### Locating a crystal with a specified maximum atomic spin moment among crystals of space group P3m1 that contain phosphorus

Among 15 crystals of space group P3m1 that contain phosphorus, we look for one whose maximum atomic spin moment lies within 0.200 μB of 1.765 μB. The calculations use VASP 6.6.1 at the PBEsol level, one candidate at a time. Each candidate's mean nearest-neighbour distance has already been calculated. The values are summarised in the table below.

| candidate | mean nearest-neighbour distance (Å) |
|---|---|
| MnMoAsP | 2.3592 |
| FeMoBiP | 2.4176 |
| FeNiPBr | 2.3202 |
| TiAlInP3 | 2.4098 |
| EuCd2SbP | 2.7901 |
| FeMoSbP | 2.3808 |
| Ni2PCl | 2.1463 |
| EuZn2SbP | 2.6001 |
| MnSnPN | 2.0369 |
| EuGeP2 | 2.4295 |
| MnCrBiP | 2.4574 |
| Mn3Cu3Sb2P | 2.4654 |
| EuZn2AsP | 2.5582 |
| MnWAsP | 2.3610 |
| Mn2PI | 2.3959 |

The choice of candidate is guided by earlier results for crystals of space group P3m1 that contain phosphorus: in these, the mean nearest-neighbour distance and maximum atomic spin moment mostly rise together, so a larger mean nearest-neighbour distance points to a larger maximum atomic spin moment.

The calculation for Mn2PI, the first candidate, yields a maximum atomic spin moment of 3.902 μB. The result lies above the target. We therefore move to a smaller mean nearest-neighbour distance and try FeNiPBr (2.3202 Å), which gives 0.312 μB. The last two results, joined by a straight line, indicate a mean nearest-neighbour distance of around 2.3508 Å. The closest candidate still available is MnMoAsP (2.3592 Å). Its result is 1.850 μB. As this falls within the tolerance, the search ends with this crystal after three runs.